## Worked example: a target maximum zone-centre phonon frequency without LO shift among crystals of space group I-4m2

Which of these 12 crystals of space group I-4m2 reaches a maximum zone-centre phonon frequency without LO shift of 485.0 cm⁻¹, within 20.0 cm⁻¹? Candidates are calculated singly with MACE-MPA-0 in MACE. Known beforehand is the mean atomic mass of every candidate:

| candidate | mean atomic mass (u) |
|---|---|
| AlNiAu | 94.21 |
| AlIn2SbAs2 | 88.04 |
| Si3GeSn2 | 65.72 |
| NbRuO4 | 43.00 |
| GaGeSbS4 | 56.05 |
| HgPb4S5 | 118.97 |
| Ti2Mo2CN | 52.28 |
| ZrSi2GeO8 | 29.00 |
| SrTaNiAs2 | 95.42 |
| SnAs2Te2S2 | 83.98 |
| Ni3Pd3Sb2 | 92.36 |
| HfTiS4 | 59.10 |

Guide: in earlier results for crystals of space group I-4m2, the maximum zone-centre phonon frequency without LO shift is mostly lower where the mean atomic mass is higher.

1. Calculating SnAs2Te2S2 first yields a maximum zone-centre phonon frequency without LO shift of 254.8 cm⁻¹.
2. The result is below the target, so we move to a lower mean atomic mass and take HfTiS4, at 59.10 u. Result: 297.7 cm⁻¹.
3. To bring the value up, we choose a lower mean atomic mass. NbRuO4 has 43.00 u and gives 486.3 cm⁻¹.

This is the crystal sought, found after three runs.